The aim is to find, among 10 crystals of space group P-42m, one with a density of 4.07 g/cm³, within 0.07 g/cm³. Candidates are calculated one at a time with PET-OMAD-S+D3(BJ) in UPET 0.3.1.

The mean atomic mass of each candidate is already known and is listed below.

```json
[
  {"candidate": "Sc2GaInN4", "mean atomic mass (u)": 41.3},
  {"candidate": "AlGaB2P4", "mean atomic mass (u)": 30.3},
  {"candidate": "YAl2GaN4", "mean atomic mass (u)": 33.6},
  {"candidate": "In4SbAs2P", "mean atomic mass (u)": 95.2},
  {"candidate": "AlGaIn2As4", "mean atomic mass (u)": 78.3},
  {"candidate": "ZnGa2S4", "mean atomic mass (u)": 47.6},
  {"candidate": "MgZnCd2Te4", "mean atomic mass (u)": 103.1},
  {"candidate": "GaInB2N4", "mean atomic mass (u)": 32.8},
  {"candidate": "ScAl2GaN4", "mean atomic mass (u)": 28.1},
  {"candidate": "In2CdSe4", "mean atomic mass (u)": 94.0}
]
```

In earlier results for crystals of space group P-42m, crystals with a higher mean atomic mass mostly show a higher density, and the candidates are chosen accordingly.

The first candidate is MgZnCd2Te4, with a density of 5.50 g/cm³. Too high. Next comes ZnGa2S4, whose mean atomic mass is lower at 47.6 u, and it gives 4.05 g/cm³. Here the result falls within the tolerance, identifying this crystal as the one looked for.